# The strain along [010] under uniaxial stress required for a given uniaxial stress of Al3InN4 (Cm)

The question considered here is at which strain along [010] under uniaxial stress the uniaxial stress of Al3InN4 (Cm) reaches 4.0 GPa, to within 0.8 GPa. It is answered by calculations with PBEsol in VASP 6.6.1. It should be understood that results can be obtained solely at -3, -1.5, +1.5 and +3 %.

At −3 %, the starting point, the result is −8.4 GPa.

At this stage the result is too low. It is known that more stretching needs more tensile stress, and the search therefore moves to −1.5 %, where the value is −4.1 GPa.

On a linear estimate from the preceding two runs, the target should be met near +1.3 %. The next run is at +1.5 %, the nearest setting available, and gives 3.8 GPa.

It agrees with the target of 4.0 GPa within the tolerance, which concludes the search.

The runs described above are listed below in the order in which they were carried out.

| strain (%) | uniaxial stress (GPa) |
|---|---|
| −3 | −8.4 |
| −1.5 | −4.1 |
| 1.5 | 3.8 |